We have 12 crystals of space group P4/mmm that contain oxygen and want the one with a net spin moment per atom of 0.49 μB, allowing 0.03 μB. The net spin moment per atom is calculated with PBEsol in FLEUR for one candidate at a time.

Earlier calculations give the density of states near the Fermi level of each candidate, listed in the table below.

| candidate | DOS within 0.2 eV of the Fermi level (states/eV per atom) |
|---|---|
| Sr2TiRuO6 | 0.34 |
| La2AlNiO6 | 0.10 |
| PrBi2BrO4 | 1.06 |
| MnNiO2 | 0.64 |
| ZnFeO2 | 0.48 |
| CsVO2 | 1.00 |
| CoNiO2 | 1.49 |
| Ir2Pb2O5 | 0.65 |
| BaSrRu2O6 | 0.52 |
| Sr2TiCoO6 | 0.41 |
| La2AlRuO6 | 0.36 |
| RbVO2 | 0.96 |

Earlier results tell us something useful here: among crystals of space group P4/mmm that contain oxygen, the net spin moment per atom is mostly larger when the density of states near the Fermi level is higher. The choice of candidates follows this trend.

1. Starting with Sr2TiCoO6, we get a net spin moment per atom of 0.16 μB.
2. Since we are below the target, we move to a higher density of states near the Fermi level and try Ir2Pb2O5, with a density of states near the Fermi level of 0.65 states/eV per atom. This gives 0.17 μB.
3. We need a higher result, which points to a higher density of states near the Fermi level. RbVO2, with 0.96 states/eV per atom, gives 0.50 μB.

The result is within the tolerance, and this crystal is the one the search was after.